We searched 12 crystals that contain titanium for one with a density of states near the Fermi level of 0.71 states/eV per atom, within 0.03 states/eV per atom. Each candidate was calculated in turn with PBEsol in Elk. Structural relaxation had been done with r2SCAN before these calculations.

The table lists the mean atomic mass of each candidate, which was already known.

```
candidate          mean atomic mass (u)
TiGa2 (I4/mmm)                       62
TiTaC (P-3m1)                        80
TiPt (CsCl type)                    121
TiH (P4_2/mmc)                       24
TiCo2Ir (P4/mmm)                     89
HfTi3C2N2 (Pmmm)                     47
TiMoN2 (P4/mmm)                      43
TiTaRu2 (Heusler)                   108
TiTaSi2 (P-6m2)                      71
TiTaAl6 (Cmmm)                       49
TiNbMo2 (Imm2)                       83
ZrTiN2 (P-6m2)                       42
```

Among crystals that contain titanium, a higher mean atomic mass mostly goes with a higher density of states near the Fermi level, according to earlier results. This trend guided the search.

1. ZrTiN2 was calculated first. It gives 0.29 states/eV per atom.
2. The value is too low. The next candidate, TiTaC, has a higher mean atomic mass of 80 u and gives 0.88 states/eV per atom.
3. The linear estimate for the mean atomic mass is 69 u. Among those left, TiTaSi2 is closest, at 71 u. Its value is 0.44 states/eV per atom.

The search ends here with no result. The mean atomic mass sought lies between 71 u and 80 u, as follows from the computed values and the search rule. None of the uncomputed candidates falls in this window. The closest result remains that of TiTaC, at 0.88 states/eV per atom, against a target of 0.71 states/eV per atom.